This page records a search for the strain along [11-20] under uniaxial stress at which the volume per atom of Ni3Sn2PCl (R3m) comes to 17.11 Å³, with a tolerance of 0.01 Å³. All runs use PBE in VASP. The set of possible runs is fixed: -2, -1, 0, +1 and +2 %.

We start at −2 %, which gives 16.83 Å³.
As stretching a crystal usually gives it more volume, and the result so far is too low, −1 % is tried next. It yields 16.89 Å³.
Drawing a straight line through the last two results puts the target at roughly +2.7 %. We therefore run at +2 %, the closest setting available, and get 17.11 Å³.
This is within tolerance. The answer is +2 %, where the value is 17.11 Å³, found after three runs.